Determination of the strain along [010] under uniaxial stress at which Sc2In2P3F3 (C2) attains a specified band gap

Calculations with r2SCAN in VASP are used to establish the strain along [010] under uniaxial stress that gives Sc2In2P3F3 (C2) a band gap of 0.698 eV, to within 0.003 eV. Runs are limited to the following settings: -3, -1.5, 0, +1.5 and +3 %.

The initial run is carried out at 0 % and gives 0.729 eV. Too high a value is obtained, and with one run alone the direction cannot be judged. A second run at +3 % gives 0.801 eV. A linear estimate from the last two results places the target near -1.3 %. The closest setting available is -1.5 %, which yields 0.707 eV. The result moved toward the target without reaching it. Continuing to -3 % gives 0.700 eV. Agreement with the target within the tolerance is reached, and the search is closed, four runs having been made.